We have 15 crystals that contain titanium and want one whose Young's modulus is 159.26 GPa, plus or minus 10.00 GPa. One candidate at a time, we calculate it with PET-OMat-S in UPET. Earlier calculations give us the mean nearest-neighbour distance for each candidate. They are collected here:

```
candidate          mean nearest-neighbour distance (Å)
TiNb2Co9 (Cmmm)                                   2.54
Ti2NiW (P4/mmm)                                   2.68
TiTa4N5 (P-6m2)                                   2.21
TiAl2 (fluorite)                                  2.69
HfTiSi (P-62m)                                    2.66
TiAlN2 (P4/mmm)                                   2.08
Ti2V2PdSi3 (Pm)                                   2.47
ZrTi2WN4 (P2/m)                                   2.15
TiNiWMoGe8 (Pm)                                   2.58
ZrTi2VSi4 (Pmmm)                                  2.61
TiTaRu2 (Heusler)                                 2.71
Ti3Cu7Mo3 (R3m)                                   2.50
Ti2CuW (P4/mmm)                                   2.71
TiO2 (fluorite)                                   2.09
ZrTi3Si2Ge2 (Pm)                                  2.56
```

Earlier results for crystals that contain titanium show that those with a larger mean nearest-neighbour distance mostly have a lower Young's modulus. That gives us a way to choose the next candidate. We start with ZrTi2WN4, and its Young's modulus comes out at 329.05 GPa. The value is above the target, so we move to Ti2V2PdSi3, with its larger mean nearest-neighbour distance of 2.47 Å. It gives 154.12 GPa. This is close enough to the target of 159.26 GPa, so the search can stop with this crystal.